**Locating the thickness of a film with (11-20) faces at which GaAlAs2 (P3m1) reaches a target minimum direct gap**

For GaAlAs2 (P3m1), we vary the thickness of a film with (11-20) faces until the minimum direct gap matches 1.9 eV within 0.1 eV. All runs use LDA in GPAW. The geometries stem from an earlier relaxation at the r2SCAN level. The available settings are limited to 4, 8, 12 and 16 Å.

A first run at 12 Å gives a value of 1.3 eV. This is too low, and a single run does not show which way to go, so we add a run at 4 Å. It gives 2.0 eV. This satisfies the tolerance, and the search concludes.